## Search over biaxial strain in the (111) plane for a target strain normal to the plane of Si5Ge3 (P-43m)

Target: strain normal to the plane of Si5Ge3 (P-43m) equal to 0.7 % (tolerance 0.1 %). Varied: biaxial strain in the (111) plane. Method: MACE-MPA-0, MACE. The permitted settings are -2.4, -1.2, +1.2 and +2.4 %. No other values can be requested.

The first run, at +1.2 %, gives -0.6 %.

-2.4 % is chosen next. The value so far is too low, and a crystal that is stretched in a plane usually gets thinner across it. The run with -2.4 % gives 1.4 %.

A linear estimate based on the last two runs gives -1.1 %. The closest available setting is -1.2 %. It yields 0.7 %.

The result matches 0.7 % within the tolerance. The search ends after three runs.